# Finding the biaxial strain in the (001) plane that gives LiBO2 (I-42d) a set Young's modulus

Using PBEsol in Quantum ESPRESSO 7.5, we searched for the biaxial strain in the (001) plane giving a Young's modulus of 280.9 GPa for LiBO2 (I-42d), to within 0.5 GPa. The available runs covered -0.75, 0, +0.75 and +1.5 % and no other settings.

We started at 0 %, which gave 277.4 GPa. As the value was too low and the direction unclear, we made a second run at +1.5 %. The result was 271.0 GPa. Following a straight line through the previous two runs to about −0.82 %, we ran at the nearest setting, −0.75 %, and obtained 280.7 GPa. The value was within the tolerance, which ended the search.